To establish the biaxial strain in the (001) plane that gives Pt3W (I4/mmm) a minimum optical phonon frequency of 109.8 cm⁻¹, within 0.6 cm⁻¹, a series of PET-OMat-S calculations is run in UPET. Calculations are available only at -2.25, -1.5, -0.75 and 0 %.

At -2.25 %, the starting point, the calculation gives 111.8 cm⁻¹. A value that is too high at the very edge of the range leaves only one direction open. Accordingly, -1.5 % is tried next, with a result of 109.8 cm⁻¹. This satisfies the tolerance. The search therefore ends, having required two runs in total.